### Finding the biaxial strain in the (100) plane at which Ba2HfTiO6 (P4/mmm) reaches a set volume per atom

For Ba2HfTiO6 (P4/mmm), find the biaxial strain in the (100) plane at which the volume per atom comes to 13.80 Å³ within 0.03 Å³. Each run is a calculation with r2SCAN in the unnamed plane-wave code. The setting must be one of -1.6, -0.8, 0, +0.8 and +1.6 %, as no other runs are possible.

The first run, at -1.6 %, gives 13.34 Å³.

The value so far is too low. Since stretching a crystal usually gives it more volume, the next setting is 0 %, which gives 13.64 Å³.

Drawing a straight line through the last two results puts the target at about +0.85 %, so +0.8 % is run next and gives 13.80 Å³.

The search therefore ends here, after three runs, with a result close enough to 13.80 Å³.